Which of 17 films that contain germanium has a band gap of 0.88 eV, within 0.20 eV? The band gap is calculated with HSE06 in the unnamed code, one candidate at a time.

For each candidate the mean nearest-neighbour distance is already known from earlier calculations:

```json
[
  {"candidate": "Zn2GeSnAs4(100)", "crystal structure": "I-4", "film": "14.4 Å", "mean nearest-neighbour distance (Å)": 2.46},
  {"candidate": "ZrGe2O6(11-20)", "crystal structure": "P-31m", "film": "9.8 Å", "mean nearest-neighbour distance (Å)": 1.86},
  {"candidate": "Ca2Ge3O8(110)", "crystal structure": "C2/m", "film": "10.3 Å", "mean nearest-neighbour distance (Å)": 1.87},
  {"candidate": "HfGeO4(101)", "crystal structure": "I4_1/a", "film": "13.2 Å", "mean nearest-neighbour distance (Å)": 1.81},
  {"candidate": "CdGeN2(010)", "crystal structure": "Pna2_1", "film": "6.9 Å", "mean nearest-neighbour distance (Å)": 1.90},
  {"candidate": "GeN2(001)", "crystal structure": "Pa-3", "film": "9.4 Å", "mean nearest-neighbour distance (Å)": 1.61},
  {"candidate": "GeSn4Te5(100)", "crystal structure": "I4", "film": "19.7 Å", "mean nearest-neighbour distance (Å)": 2.91},
  {"candidate": "MgGeO3(10-11)", "crystal structure": "R-3", "film": "12.3 Å", "mean nearest-neighbour distance (Å)": 1.86},
  {"candidate": "SrCoGe2O6(001)", "crystal structure": "C2/c", "film": "7.9 Å", "mean nearest-neighbour distance (Å)": 1.83},
  {"candidate": "ZnGeO3(001)", "crystal structure": "Pnma", "film": "7.5 Å", "mean nearest-neighbour distance (Å)": 1.89},
  {"candidate": "Ga2GeTe(110)", "crystal structure": "I-42d", "film": "4.2 Å", "mean nearest-neighbour distance (Å)": 2.50},
  {"candidate": "CuGe2As3(010)", "crystal structure": "Cc", "film": "17.8 Å", "mean nearest-neighbour distance (Å)": 2.37},
  {"candidate": "In2GeTe(110)", "crystal structure": "I-42d", "film": "4.5 Å", "mean nearest-neighbour distance (Å)": 2.68},
  {"candidate": "Cu2GeSe2S(100)", "crystal structure": "Cmc2_1", "film": "17.3 Å", "mean nearest-neighbour distance (Å)": 2.30},
  {"candidate": "GeO2(10-11)", "crystal structure": "P3_121", "film": "6.9 Å", "mean nearest-neighbour distance (Å)": 1.70},
  {"candidate": "Ag2GeTeS2(010)", "crystal structure": "Imm2", "film": "5.9 Å", "mean nearest-neighbour distance (Å)": 2.36},
  {"candidate": "IrGeP(110)", "crystal structure": "Pmn2_1", "film": "10.1 Å", "mean nearest-neighbour distance (Å)": 2.32}
]
```

Earlier results for films that contain germanium show that those with a larger mean nearest-neighbour distance mostly have a smaller band gap. This guides the choice.

First, Ga2GeTe(110) is calculated. The result is 1.69 eV. The result is above the target. We therefore turn to a crystal with a larger mean nearest-neighbour distance, namely In2GeTe(110) (2.68 Å), and obtain 1.78 eV. With In2GeTe(110), the value moved away from the target instead of towards it. This shows that the mean nearest-neighbour distance does not settle the matter alone, and the search continues. To bring the value down, we pick a crystal whose mean nearest-neighbour distance is larger: GeSn4Te5(100), at 2.91 Å. The result is 0.94 eV. This crystal meets the target of 0.88 eV within the tolerance, so it is the one we wanted.